### Which of the crystals of space group P-6m2 that contain sulfur had the wanted density

We looked among 8 crystals of space group P-6m2 that contain sulfur for one whose density came to 8.37 g/cm³, within 0.10 g/cm³, calculating one candidate after another with PBE+D3(BJ) in VASP.

The mean atomic mass was already known for every candidate, as the table below lists.

<table>
<tr><th>candidate</th><th>mean atomic mass (u)</th></tr>
<tr><td>HfW3Se4S4</td><td>97.84</td></tr>
<tr><td>PtW3S8</td><td>83.59</td></tr>
<tr><td>TaNbMo2S8</td><td>60.19</td></tr>
<tr><td>Mo2SeS3</td><td>61.18</td></tr>
<tr><td>HfNbMo2S8</td><td>59.98</td></tr>
<tr><td>Ga4Se3S</td><td>68.48</td></tr>
<tr><td>TaNbS4</td><td>67.02</td></tr>
<tr><td>Ta2NbMoS8</td><td>67.27</td></tr>
</table>

Among crystals of space group P-6m2 that contain sulfur, a higher mean atomic mass had mostly gone together with a higher density in earlier results. The search made use of this. Ga4Se3S was calculated first. Its density came to 4.81 g/cm³. The value was too low, pointing to a higher mean atomic mass. The next candidate, HfW3Se4S4 with 97.84 u, gave 8.33 g/cm³. This crystal met the target, and the search ended there.